## Determination of the biaxial strain in the (001) plane that yields a target density in Cd2Co3Cu3N2 (P-4m2)

The question addressed here is at which biaxial strain in the (001) plane the density of Cd2Co3Cu3N2 (P-4m2) reaches 8.976 g/cm³, within 0.020 g/cm³. It is answered by PBEsol calculations in the unnamed plane-wave code. The set of settings at which runs are possible is limited to 0, +0.8, +1.6 and +2.4 %.

The initial run is made at +1.6 % and yields 8.945 g/cm³. The current value is too low. It is known that stretching a crystal usually lowers its density. The search therefore moves to +0.8 %, which yields 9.023 g/cm³. No available setting meets the tolerance. The neighbouring settings +0.8 % and +1.6 % bracket the target of 8.976 g/cm³, and of these +1.6 % comes closest, with 8.945 g/cm³. Interpolating linearly between them gives an estimate of about +1.28 %.